# Point defects in crystals that contain nitrogen with a given substitution energy

This entry searches 12 point defects in crystals that contain nitrogen for a substitution energy of 4.894 eV within 0.200 eV. Each candidate is calculated in turn with PBEsol in VASP 6.6.1. Earlier calculations provide the change in volume per atom for all candidates, as shown here.

| candidate | crystal structure | defect | change in volume (%) |
|---|---|---|---|
| YScAl2N4 | P2/m | Ti-doped, cell of 32 atoms | -1.33 |
| Zr2SN2 | P6_3/mmc | As-doped, cell of 30 atoms | 1.06 |
| AlGaAsN | R3m | Sn-doped, cell of 28 atoms | 3.35 |
| Si3N4 | P6_3/m | In-doped, cell of 28 atoms | 4.80 |
| CuCSN | R3m | Ni-doped, cell of 32 atoms | -1.75 |
| AlGa3PN3 | P3m1 | In-doped, cell of 32 atoms | 1.90 |
| Ti4CN | I-4m2 | O-doped, cell of 30 atoms | -0.12 |
| Al3Ga3In2N8 | Pm | Ge-doped, cell of 32 atoms | 1.25 |
| Ti3Nb2N5 | C2/m | S-doped, cell of 30 atoms | 3.65 |
| AlN | zinc blende | C-doped, cell of 54 atoms | 0.69 |
| TaNbN | P3m1 | Se-doped, cell of 27 atoms | 3.93 |
| ScAl5N6 | C2/m | P-doped, cell of 36 atoms | 5.15 |

In earlier results for point defects in crystals that contain nitrogen, those whose change in volume per atom is larger mostly have a higher substitution energy. The selection follows this rule, restricted to point defects in crystals that contain nitrogen.

A first calculation for Ge-doped Al3Ga3In2N8 yields 3.515 eV. Too low: the search moves to a larger change in volume per atom, choosing In-doped AlGa3PN3 (1.90 %). The result is 0.721 eV. Contrary to the rule of thumb, In-doped AlGa3PN3 moves the result away from the target, which shows that the change in volume per atom is not the only factor. The search continues. The next candidate, P-doped ScAl5N6, has a larger change in volume per atom of 5.15 % and gives 5.357 eV. A linear estimate through the last two points gives a change in volume per atom of about 4.83 %, so In-doped Si3N4, at 4.80 %, is next. It yields 5.926 eV. In-doped Si3N4 does not follow the rule of thumb, and the change in volume per atom evidently is not all that matters. The search goes on. The next candidate, Se-doped TaNbN, has a smaller change in volume per atom of 3.93 % and gives 4.898 eV. This crystal is the one that was looked for. No further candidates are checked.